A longitudinal speed of sound of 4.757 km/s is wanted, within 0.080 km/s. The candidates are 10 crystals with the half-Heusler structure. Each is calculated in turn, with PBEsol in the unnamed plane-wave code. Earlier calculations give the following values of volume per atom for the candidates.

| candidate | volume per atom (Å³) |
|---|---|
| ZrNiGe | 16.43 |
| LaNiBi | 24.26 |
| AlCuRh | 14.79 |
| PtIrSi | 14.80 |
| VFeSb | 15.60 |
| AlCuAg | 16.52 |
| TiNiGe | 14.57 |
| MgCuBi | 21.19 |
| ScPtSb | 20.95 |
| RuWSi | 16.01 |

For crystals with the half-Heusler structure, earlier results indicate that a larger volume per atom mostly goes with a lower longitudinal speed of sound. The candidates are chosen with this in mind.

For TiNiGe, taken first, a longitudinal speed of sound of 6.443 km/s is found.

Too high a value is found. Next comes ScPtSb, whose volume per atom is larger, at 20.95 Å³. The result is 4.615 km/s.

Too low a value is found. Next comes AlCuAg, whose volume per atom is smaller, at 16.52 Å³. The result is 4.125 km/s.

For AlCuAg, the value moved the wrong way. The volume per atom is therefore not the only factor. The search goes on. Because the result is too low, we choose AlCuRh, whose volume per atom of 14.79 Å³ is smaller. Its result is 4.714 km/s.

This crystal meets the requirement. The search is finished after four runs.